Using modified Tersoff in LAMMPS, we looked for the biaxial strain in the (110) plane at which the maximum zone-centre phonon frequency without LO shift of Si (diamond) comes to 644 cm⁻¹, allowing a deviation of 2 cm⁻¹. The available runs are restricted to -1.5, -0.75, 0, +0.75 and +1.5 %, and intermediate settings were not computed.

Starting at -0.75 %, we obtain 634 cm⁻¹.

As the result is too low and the direction is not yet known, a second run at +0.75 % followed, giving 616 cm⁻¹.

A linear estimate from the last two runs points to about -1.58 %. We used -1.5 %, as near to this as possible, and found 645 cm⁻¹.

That is close enough to the target, 644 cm⁻¹, and the search stops here after three runs.

For reference, the runs just described are summarised below in the order in which they were performed.

\begin{tabular}{lr}
\hline
strain (\%) & max. phonon at Γ, no LO shift (cm⁻¹) \\
\hline
-0.75 & 634 \\
0.75 & 616 \\
-1.5 & 645 \\
\hline
\end{tabular}